## Finding the strain along [100] under uniaxial stress that gives TiTa (Cmmm) a target density of states near the Fermi level

At what strain along [100] under uniaxial stress does the density of states near the Fermi level of TiTa (Cmmm) reach 1.760 states/eV per atom, within 0.004 states/eV per atom? We answer this with PBEsol calculations in VASP. The settings open to us are limited to -1.5, 0, +1.5 and +3 %.

At 0 % the result is 1.739 states/eV per atom. This falls short of the target. To find the direction, a second run at +1.5 % was needed, and it gives 1.763 states/eV per atom. This is close enough to 1.760 states/eV per atom, and the search ends after two runs.